# Matching a set band gap within a group of crystals of space group P-3m1 that contain oxygen

Calculations with r2SCAN in the unnamed plane-wave code search 10 crystals of space group P-3m1 that contain oxygen for a band gap of 2.3 eV, within 0.2 eV. One candidate is calculated at a time. The crystal structures had been relaxed with PBEsol before these calculations.

For all candidates, the mean atomic mass is known in advance. The values are as follows.

| candidate | mean atomic mass (u) |
|---|---|
| Ba3SrTa2O9 | 67.0 |
| LaYV2O6 | 42.6 |
| Sr2MnGeO6 | 39.9 |
| Y2O3 | 45.2 |
| Ga3InCu4O8 | 44.1 |
| LaYMn2O6 | 43.4 |
| Gd2O3 | 72.5 |
| La2O3 | 65.2 |
| LaYCo2O6 | 44.2 |
| CdCu2SnO4 | 52.8 |

Earlier results for crystals of space group P-3m1 that contain oxygen show that those with a higher mean atomic mass mostly have a larger band gap. This trend guided the choice of candidates.

First, Y2O3 is tried. It gives a band gap of 4.7 eV. The result is too high. The next crystal, Sr2MnGeO6, has a lower mean atomic mass of 39.9 u. It yields 2.4 eV. This crystal is the one sought. The search needed two runs in total.